Finding the pressure that gives Ga2In3As2P3 (R3m) a target maximum zone-centre phonon frequency without LO shift

This search asks at which pressure the maximum zone-centre phonon frequency without LO shift of Ga2In3As2P3 (R3m) reaches 318.6 cm⁻¹, within 1.0 cm⁻¹. SevenNet-0 calculations in SevenNet 0.13.0 answer it. A run is possible at 0, 1, 2, 3 and 4 GPa, and at no setting in between or beyond.

The search begins at 1 GPa, which gives 325.8 cm⁻¹. Since the value is too high and one run gives no direction, the next run goes to 3 GPa. It returns 338.7 cm⁻¹.

A straight line through the two latest runs hits the target at roughly -0.1 GPa. At 0 GPa, the nearest available setting, the result is 318.2 cm⁻¹. This lies within the tolerance, so the search stops.